We searched for the biaxial strain in the (001) plane that brought the volume per atom of TiNbSbO6 (P-1) to 12.46 Å³, within 0.02 Å³, using r2SCAN calculations performed with VASP. The grid of settings comprised -1, -0.5, 0, +0.5 and +1 % only.

A first calculation was made at 0 % and gave 12.30 Å³.

The result was too low. It is known that stretching a crystal usually gives it more volume. The search therefore moved to +1 %, and this run gave 12.46 Å³.

The result met the target of 12.46 Å³ within the tolerance, so no further runs were made.